This search concerns Ti (hcp). We want its minimum optical phonon frequency to come to 120.12 cm⁻¹, within 0.70 cm⁻¹, by choosing the biaxial strain in the (0001) plane. Each setting is calculated with PBEsol in the unnamed code. The calculations can be done only at -2.4, -1.6, -0.8 and 0 %.

We begin with −0.8 %. This gives 125.07 cm⁻¹. We are above the target. With one run, the trend is unknown. The next run is at −1.6 % and gives 121.94 cm⁻¹. A straight line through the last two runs reaches the target at about −2.07 %. The nearest available setting is −2.4 %. It gives 118.41 cm⁻¹. The settings −2.4 % and −1.6 % sit next to each other, and 120.12 cm⁻¹ lies between their results. The tolerance is not met by either. The nearest result is 118.41 cm⁻¹, from −2.4 %. A straight line through both results crosses 120.12 cm⁻¹ at about −2.01 %.